The target is a lattice parameter a of 4.3896 Å for FeSi (P2_13), within 0.0050 Å. We calculate with PBE in GPAW 26.7.0 to locate the pressure that gives it. Runs are available at 0, 4, 8, 12 and 16 GPa and at no other setting.

Our first run uses 0 GPa and returns 4.4640 Å. The value so far is too high. Since pressure usually shortens the lattice parameters, the search moves to 8 GPa, which gives 4.4140 Å. A straight line through the two latest points meets the target near 11.9 GPa. At 12 GPa, the closest available setting, we obtain 4.3919 Å. With this the search reaches 4.3896 Å within the tolerance and stops.